## Biaxial strain in the (001) plane needed to reach a target mean nearest-neighbour distance in TaNb3As2P2 (Cm)

We look for the biaxial strain in the (001) plane at which the mean nearest-neighbour distance of TaNb3As2P2 (Cm) equals 2.5748 Å, allowing a tolerance of 0.0020 Å. The answer comes from calculations with PET-OMat-S in UPET 0.3.1. The data set covers the settings -2, -1, 0, +1 and +2 % and no others.

At -2 %, the starting point, the result is 2.5455 Å. The value so far is too low. Since stretching a crystal usually moves its atoms apart, the next setting to try is 0 %, which gives 2.5655 Å. A straight line through the last two runs reaches the target at about +0.9 %. The nearest available setting is +1 %, which gives 2.5752 Å. This is within the tolerance, so the search ends here.